Which of 11 crystals that contain titanium has a density of states near the Fermi level of 0.170 states/eV per atom, within 0.040 states/eV per atom? To answer this, we calculate the density of states near the Fermi level with revPBE in GPAW 26.7.0, one candidate at a time. Before these calculations, the structures had been relaxed with another method, r2SCAN. The table below gives the known mean atomic mass of each candidate.

| candidate | structure | mean atomic mass (u) |
|---|---|---|
| TiMo | Cmme | 71.9 |
| HfTi3C4 | C2/m | 46.3 |
| TiSiGe | Fdd2 | 49.5 |
| HfTi3Si2Ge2 | Pm | 65.4 |
| ZrTi3Si2Ge2 | Pm | 54.5 |
| Ti3Ga | P4/mmm | 53.3 |
| TiMo | Pmm2 | 71.9 |
| Ti2SiGe3 | Cm | 57.0 |
| ZrTi2VSi4 | Pmmm | 43.8 |
| TiMo | CsCl type | 71.9 |
| Ti3VSi2Ge2 | Pm | 49.5 |

Since earlier results for crystals that contain titanium show that a higher mean atomic mass mostly goes with a higher density of states near the Fermi level, we can use the mean atomic mass to guide the choice.

The search starts with TiSiGe, which gives 0.369 states/eV per atom. This is too high, so a crystal with a lower mean atomic mass comes next: HfTi3C4, with 46.3 u. It gives 0.146 states/eV per atom. This crystal therefore meets the target, and the search stops after two runs.